**Determination of the pressure at which ScAlN2 (P-4m2) attains a target density**

It was to be determined at which pressure the density of ScAlN2 (P-4m2) comes to 3.44 g/cm³ within 0.01 g/cm³. Calculations were performed with Quantum ESPRESSO at the PBEsol level. For this search, computations are limited to the settings 0, 1.5, 3 and 4.5 GPa.

The first run, at 4.5 GPa, gave 3.47 g/cm³. A value that is too high has been obtained up to this point. Since pressure raises the density, the setting 1.5 GPa is selected next, and the result is 3.41 g/cm³. A straight line through the last two runs reaches the target at about 3.0 GPa. The nearest available setting, 3 GPa, was used next and gave 3.44 g/cm³. The tolerance is met, and the search is concluded with three runs in total.

A record of the runs, in the order in which they were made, is given below.

```
pressure (GPa)  density (g/cm³)
4.5                        3.47
1.5                        3.41
3                          3.44
```